For BaSrTiPbO6 (Pmm2), we look for the biaxial strain in the (001) plane that brings the density to 6.659 g/cm³, within 0.009 g/cm³. Each run uses r2SCAN in VASP. The runs are limited to 0, +0.8, +1.6 and +2.4 %, and nothing in between.

We begin with +2.4 %, which gives 6.592 g/cm³.

Right now we are too low. Here the physics helps: stretching a crystal usually lowers its density. That points us to +1.6 %, which gives 6.655 g/cm³. We are within the tolerance now, so we can stop. In total it takes two runs.